### A target entropy at 298 K for CdTe (zinc blende) and the share of Cd replaced by Be that yields it

The entropy at 298 K of CdTe (zinc blende) depends on the share of Cd replaced by Be. We look for the share of Cd replaced by Be that gives 42 J/(K·mol of atoms), within 1 J/(K·mol of atoms). For this we run PBEsol calculations in Quantum ESPRESSO. Only a fixed set of settings is available. These are 0, 25, 75 and 100 %.

We start at 75 %. The result is 32 J/(K·mol of atoms).

We are below the target. With one run, the trend is unknown. The next run is at 25 % and gives 42 J/(K·mol of atoms). The result agrees with 42 J/(K·mol of atoms) within the tolerance. The search ends after two runs.